A crystal with a minimum optical phonon frequency of 77.7 cm⁻¹ (tolerance 3.0 cm⁻¹) is sought among 13 crystals of space group Cc. Each candidate is calculated in turn, using PET-OMAD-S in UPET. Known mean atomic masses of the candidates:

| candidate | mean atomic mass (u) |
|---|---|
| Si2PbN4 | 45.6 |
| AgHgPS3 | 72.6 |
| Si3Ge3N8 | 29.6 |
| AlGaInN3 | 42.3 |
| GaCuSeS | 61.1 |
| Ga2S3 | 47.1 |
| CuGe2As3 | 72.3 |
| ZnSnAsP | 72.5 |
| AlGa2P3 | 43.2 |
| In2S3 | 65.2 |
| Al2S3 | 30.0 |
| GaInS3 | 56.1 |
| Ag2HgSnTe3S | 118.7 |

In earlier results for crystals of space group Cc, the minimum optical phonon frequency is mostly lower where the mean atomic mass is higher. This was taken as a guide for the search among crystals of space group Cc.

The first candidate is ZnSnAsP. Its minimum optical phonon frequency comes out as 65.5 cm⁻¹. The value falls short of the target. A lower mean atomic mass is chosen, that of GaCuSeS (61.1 u), giving 66.4 cm⁻¹. To raise the value, GaInS3 is calculated (mean atomic mass 56.1 u, lower): 52.7 cm⁻¹. Contrary to expectation, GaInS3 lies further from the target. So the mean atomic mass alone does not decide the outcome, and the search goes on. To raise the value, AlGaInN3 is calculated (mean atomic mass 42.3 u, lower): 115.5 cm⁻¹. Linear estimate: mean atomic mass about 50.6 u. The closest remaining candidate is Ga2S3, at 47.1 u. Result: 69.8 cm⁻¹. Since the result is too low, AlGa2P3 follows, its mean atomic mass being lower at 43.2 u. It gives 77.2 cm⁻¹. This result meets the target of 77.7 cm⁻¹, so the crystal sought has been found, after six runs.